For ZnCd2Te2S (Imm2), the biaxial strain in the (001) plane is varied until the minimum direct gap reaches 0.43 eV within 0.01 eV. Each run is an LDA calculation in VASP. Results are available for -2, -1, 0, +1 and +2 %, and nowhere in between.

A first calculation at 0 % yields 0.52 eV. This is too high, and one run does not show which way to go, so a second run follows at +1 %. It gives 0.55 eV. A straight line through the last two runs reaches the target at about -3.0 %. The nearest available setting is -2 %, which gives 0.43 eV. With the target of 0.43 eV met within the tolerance, the search ends.